### A search for a set mean nearest-neighbour distance across crystals of space group P-3m1

The task is to find which of 13 crystals of space group P-3m1 has a mean nearest-neighbour distance of 2.7602 Å, within 0.0200 Å. We calculate the mean nearest-neighbour distance one candidate at a time with PET-MAD-S 1.6 in UPET 0.3.1.

We have the mean atomic mass for all candidates in advance, as listed here.

```
candidate	mean atomic mass (u)
InAu3Ge4	125
RbLi2Au3	115
SrCd2As2	92
InCu3	76
Zr3HfMo2N6	61
CsTlCl2	102
ZrHfN2	74
La2SeO2	78
TiTl2F6	63
ZrMoN2	54
WMo2Se9	91
Ba2NbSbS6	68
Zr2SN2	49
```

Among crystals of space group P-3m1, those with a higher mean atomic mass mostly have a larger mean nearest-neighbour distance, according to earlier results. We use this to choose the next candidate.

The first candidate is ZrMoN2, with a mean nearest-neighbour distance of 2.2332 Å.

To raise the value, we pick a crystal with a higher mean atomic mass, WMo2Se9 at 91 u. It gives 2.4379 Å.

That is too low, so the next candidate has a higher mean atomic mass: RbLi2Au3, at 115 u. It gives 2.7677 Å.

That value meets the target, which identifies this crystal and ends the search.